### Ta2NbO6 (P-3m1): the biaxial strain in the (0001) plane that gives the wanted in-plane stress

The aim is an in-plane stress of −3.61 GPa for Ta2NbO6 (P-3m1), within 0.60 GPa. The biaxial strain in the (0001) plane required is searched for with PBE in the unnamed code. Calculations are available for -2.4, -1.2, +1.2 and +2.4 % only.

Starting at +1.2 %, a value of 3.85 GPa is obtained. So far the value is too high. −2.4 % is tried next, since more stretching needs more tensile stress. It gives −5.02 GPa.

Between −2.4 % and +1.2 % the target must be crossed, so −1.2 % is calculated next and gives −3.54 GPa. This is within the tolerance, and the search is ended.